## Finding a crystal with a target mean nearest-neighbour distance among crystals that contain phosphorus

The task is to find a mean nearest-neighbour distance of 1.7323 Å, within 0.0300 Å, among 10 crystals that contain phosphorus. Candidates are calculated one at a time using r2SCAN+rVV10 in VASP.

The table below lists the mean atomic mass of each candidate, which is already known:

| candidate | structure | mean atomic mass (u) |
|---|---|---|
| AlP2N3 | Fmm2 | 21.83 |
| NiPS3 | C2/m | 37.17 |
| KRh2P2 | I4/mmm | 61.37 |
| NbP | rock salt | 61.94 |
| CoPS3 | C2/m | 37.22 |
| P2O3 | Fd-3m | 21.99 |
| TaNb3P4 | C2 | 72.95 |
| InBPN | P3m1 | 42.65 |
| Al2AsP | Pmn2_1 | 39.96 |
| AlGa5PN5 | Cm | 39.72 |

For crystals that contain phosphorus, earlier results link a higher mean atomic mass to a larger mean nearest-neighbour distance in most cases. Candidates are picked with this in mind. The first candidate is TaNb3P4, and its mean nearest-neighbour distance comes out as 2.5372 Å. Too high. The next choice is NiPS3, whose mean atomic mass of 37.17 u is lower, and its result is 2.1123 Å. Since the value is above the target, we turn to AlP2N3, with a lower mean atomic mass of 21.83 u. It returns 1.7127 Å. This is within the tolerance, so this crystal is the one sought.